# A search over the biaxial strain in the (001) plane for a target band gap of Ta3NbO10 (Pmm2)

At which biaxial strain in the (001) plane does Ta3NbO10 (Pmm2) attain a band gap of 1.500 eV within 0.004 eV? I address this question with PBEsol in SIESTA. All structures were relaxed with PBE prior to the calculations reported here. Calculations were feasible at 0, +0.5, +1 and +1.5 % and at no other setting.

The initial run at +0.5 % gives a value of 1.556 eV. The value lies above the target. With only one point I cannot tell the direction, so I try 0 % next and obtain 1.583 eV. Drawing a straight line through the two most recent results, I place the target at about +1.54 %. The calculation at +1.5 %, the closest setting available, yields 1.498 eV. This matches the target of 1.500 eV within the tolerance, so I stopped the search after three runs.